**Which pressure brings the Fermi velocity of Ir (fcc) to a set value?**

You vary the pressure for Ir (fcc) until its Fermi velocity comes to 8.172 ×10⁵ m/s within 0.020 ×10⁵ m/s. The calculations run in VASP 6.6.1 with PBEsol. You can run the calculation only at 0, 4, 8 and 12 GPa.

Run one uses 0 GPa and returns 7.843 ×10⁵ m/s. Since the first run sits at an end of the available range and falls short of the target, the search continues on the one side that is left. The next run uses 8 GPa and gives 8.061 ×10⁵ m/s. From a linear estimate, the target lies at about 12.1 GPa. You run the nearest setting, 12 GPa, which gives 8.164 ×10⁵ m/s. That meets the target within the tolerance. The search ends here, after three runs.